Screening films with (11-20) faces for a target ionisation energy

Among 8 films with (11-20) faces, one was sought whose ionisation energy came to 6.193 eV, to within 0.060 eV. The candidates were calculated one by one with PBEsol, using VASP 6.6.1.

For each candidate, the band gap was available from previous calculations, as the table shows.

```
candidate           crystal structure   film  band gap (eV)
InBAs2(11-20)                     R3m  5.7 Å            0.4
Al2Ga2InP5(11-20)                 R3m  3.9 Å            1.9
GeSn2Te2Se(11-20)                P3m1  4.3 Å            0.8
Al3Ga2As3P2(11-20)                R3m  5.9 Å            0.3
MgZn3S4(11-20)                   P3m1  7.7 Å            2.8
BaZrS3(11-20)                    P3m1  4.5 Å            2.6
RbGdS2(11-20)                    R-3m  8.1 Å            1.7
TiSiC2(11-20)                     R3m  7.9 Å            0.7
```

Earlier results for films with (11-20) faces had shown that those with a larger band gap mostly had a higher ionisation energy, and this guided the choice.

For TiSiC2(11-20), the first candidate, the ionisation energy was 4.303 eV.

Too low a value led to MgZn3S4(11-20), whose band gap of 2.8 eV was larger. The calculation gave 6.233 eV.

This result met the target of 6.193 eV within the tolerance, so the crystal sought had been identified after two runs.